A crystal is sought among 13 crystals of space group Pm-3m whose elastic constant C44 lies within 4 GPa of 26 GPa. The candidates are calculated in turn with SevenNet-0, run in SevenNet 0.13.0.

Values of volume per atom, known from earlier calculations, are as follows for each candidate.

<table>
<tr><th>candidate</th><th>volume per atom (Å³)</th></tr>
<tr><td>Ca3SnS</td><td>29.693</td></tr>
<tr><td>Ca3PF3</td><td>21.664</td></tr>
<tr><td>Ba3GeO</td><td>32.783</td></tr>
<tr><td>Mg3ZnO4</td><td>9.788</td></tr>
<tr><td>Zr3VC4</td><td>12.347</td></tr>
<tr><td>CoPd3Si8</td><td>15.550</td></tr>
<tr><td>Mg3ZnSe4</td><td>20.671</td></tr>
<tr><td>BaCa3O</td><td>29.292</td></tr>
<tr><td>MnSn3Te4</td><td>31.130</td></tr>
<tr><td>YGa3N4</td><td>11.419</td></tr>
<tr><td>Ca3ZnSe4</td><td>24.824</td></tr>
<tr><td>Lu3PbS4</td><td>21.526</td></tr>
<tr><td>Mg3ZnS4</td><td>17.569</td></tr>
</table>

For crystals of space group Pm-3m, earlier results suggest that a larger volume per atom usually comes with a lower elastic constant C44, so the choice follows that trend.

We start with MnSn3Te4, which gives 6 GPa. Since the value falls short of the target, we turn to a crystal with a smaller volume per atom, BaCa3O (29.292 Å³). Its result is 21 GPa. The value is too low. Moving to a smaller volume per atom, we calculate Ca3PF3, whose volume per atom is 21.664 Å³, and obtain 25 GPa. With a result this close to 26 GPa, this crystal is the one looked for, and the search is complete.